**Matching a wanted change in volume per atom within point defects in crystals that contain sulfur: a computational search**

Among 12 point defects in crystals that contain sulfur, we look for a change in volume per atom of 7.987 %, allowing 0.300 %. Candidates are calculated one after another with rev-vdW-DF2 in VASP 6.6.1.

From earlier calculations, the candidates have the following values of distance to the site's neighbours.

| candidate | crystal structure | defect | mean distance to neighbours (Å) |
|---|---|---|---|
| TaWS4 | P-6m2 | Bi-doped, cell of 24 atoms | 2.67 |
| NbSnSe2S2 | P3m1 | Sb-doped, cell of 24 atoms | 2.71 |
| HfSeS | P-3m1 | 12.5% P | 2.57 |
| GaBS2 | P-6m2 | 25% C, −1.2% biaxial strain in the (0001) plane | 1.56 |
| ZrHfS4 | P-3m1 | As-doped, cell of 24 atoms | 2.71 |
| SnSeS | Pm | 25% I | 3.09 |
| Ge2Sn2Se3S | Pm | 8.33% As | 2.69 |
| WMoTeS3 | P3m1 | Se-doped, cell of 24 atoms | 2.55 |
| Pt3SeS5 | P3m1 | 16.7% Fe | 2.33 |
| BiSCl | Pnma | 25% Sb | 3.06 |
| ZrHfSe2S2 | P-3m1 | V-doped, cell of 24 atoms | 2.45 |
| HfTaTe2S2 | P3m1 | 12.5% Br | 2.84 |

In earlier results for point defects in crystals that contain sulfur, candidates with a larger distance to the site's neighbours were mostly those with a larger change in volume per atom. This informs which one we try next.

The first result, for BiSCl with 25% Sb, is 6.091 %. The value is too low, and SnSeS with 25% I, having a larger distance to the site's neighbours of 3.09 Å, is therefore examined. It gives 8.143 %. This crystal is the one we were looking for, and the search ends here after two runs.